Calculations with PET-OMat-S in UPET serve to establish the biaxial strain in the (0001) plane at which Si3Ge (P3m1) attains a basal-plane lattice thermal conductivity at 300 K of 65.86 W/(m K), within 0.40 W/(m K). The available runs are restricted to the settings -1.6, -0.8, 0, +0.8 and +1.6 %.

Starting at +0.8 %, the calculation returns 68.79 W/(m K). The result lies above the target. To establish the direction, a second calculation is carried out at +1.6 %, which yields 66.02 W/(m K). The value is within the tolerance of the target, so the search stops here, after two runs in total.